**Crystals of three elements selected by their Debye temperature**

We ask which of 13 crystals of three elements has a Debye temperature of 438.85 K, within 20.00 K. The Debye temperature is calculated with SevenNet-l3i5+D3(BJ) in SevenNet, one candidate at a time.

The volume per atom of every candidate is already known from earlier calculations and is collected below.

| candidate | volume per atom (Å³) |
|---|---|
| Zn3Cd2Te5 (R3m) | 30.803 |
| Si5PbN8 (R-3m) | 9.444 |
| Al2PO5 (P-1) | 9.896 |
| GaInAs2 (P3m1) | 25.750 |
| AlInO3 (R3c) | 10.334 |
| HfTi3Se8 (P1) | 20.427 |
| ZnHg5S6 (Pm) | 24.799 |
| Mg2In2O5 (C2/m) | 11.991 |
| HfGeO4 (P2/c) | 12.242 |
| YAlN2 (P3m1) | 14.212 |
| Sc4GaN5 (R-3m) | 10.885 |
| Zn3HgTe4 (P3m1) | 29.901 |
| Mg4CdO5 (Immm) | 10.241 |

Within crystals of three elements, earlier results link a larger volume per atom to a lower Debye temperature in most cases, which offers a guide for the search. The first candidate is Sc4GaN5, and its Debye temperature comes out as 719.40 K. Since the value is too high, we move to a crystal with a larger volume per atom, namely HfTi3Se8 at 20.427 Å³. Its result is 249.55 K. Drawing a straight line through the two most recent results, the target corresponds to a volume per atom of roughly 16.583 Å³. Of the candidates left, YAlN2 (14.212 Å³) is nearest, and its result is 430.24 K. The search thus ends with this crystal, which matches the target of 438.85 K within the tolerance. In total it took three runs.